**The ionisation energy across films that contain indium and the search for a match**

We searched 11 films that contain indium for an ionisation energy of 4.70 eV (within 0.03 eV). The ionisation energy of each candidate was computed in turn with PBEsol in Quantum ESPRESSO. The following table collects the band gap for each candidate, as obtained in earlier calculations.

```
candidate        crystal structure    film  band gap (eV)
InN(110)               zinc blende   7.1 Å            0.6
In2SbAs(010)                    Cm  13.4 Å            0.5
Ga3InSbAs3(010)                 Cm   4.2 Å            1.4
AlGaInN3(010)                   Cm   8.1 Å            1.1
GaIn4P5(100)                  Imm2   8.2 Å            1.2
InCuTeS(11-20)                 R3m   8.4 Å            0.2
AlIn3N4(11-20)                P3m1   8.6 Å            0.6
InAuTe2(11-20)                P3m1   6.8 Å            0.6
Ga2InN3(110)                Cmc2_1   9.9 Å            1.1
AlInO3(10-10)             P6_3/mmc   5.6 Å            1.6
YAl2InN4(11-20)                R3m   7.8 Å            0.8
```

Earlier work on films that contain indium shows that their band gap and ionisation energy mostly rise together: a larger band gap tends to mean a higher ionisation energy. This informs our choice.

For Ga2InN3(110), the first candidate, we obtain 5.52 eV.

Being above the target, this calls for a candidate with a smaller band gap. In2SbAs(010), at 0.5 eV, gives 4.68 eV.

This is within the tolerance of the target value, so this crystal is the one we were looking for, found after two runs.